**Selecting one of the crystals of space group Pm by its Debye temperature**

To find which of 15 crystals of space group Pm has a Debye temperature of 470.85 K within 10.00 K, candidates are calculated one at a time with PET-OMAD-S in UPET 0.3.1. Already available for all candidates is the mean atomic mass, listed here:

| candidate | mean atomic mass (u) |
|---|---|
| Ge2TeSe | 88 |
| Al2Ga2SbAs3 | 67 |
| Li6WSiO8 | 24 |
| RbLaAl2As2 | 71 |
| In3Ag3SnSb | 114 |
| PdPt3Ge4 | 123 |
| ZrNbPd2Si4 | 64 |
| Al3InAs4 | 62 |
| Si4Ge6SnPb | 73 |
| TaNbP2 | 84 |
| LaLu4Sc3S12 | 68 |
| Li4Cd2GeSnS8 | 44 |
| Al3InP4 | 40 |
| Hf2Si3GeN8 | 45 |
| AlGa3Sb3P | 79 |

For crystals of space group Pm, earlier results suggest that the Debye temperature is mostly lower where the mean atomic mass is higher. The choice of candidates follows this trend.

For the first candidate, TaNbP2, the result is 337.50 K. The value falls short of the target. Next is Hf2Si3GeN8, which has a lower mean atomic mass (45 u), and it gives 450.98 K. Joining the last two results with a straight line points to a mean atomic mass of roughly 38 u. Of those left, Al3InP4, at 40 u, is nearest. It gives 417.28 K. With Al3InP4, the value moved the wrong way despite the rule of thumb, showing that the mean atomic mass alone does not decide the outcome. The search continues from here. To bring the value up, a crystal with a lower mean atomic mass is chosen: Li6WSiO8, at 24 u. It gives 473.13 K. Since the value is within the tolerance, this crystal is the answer, and no further crystals need to be checked.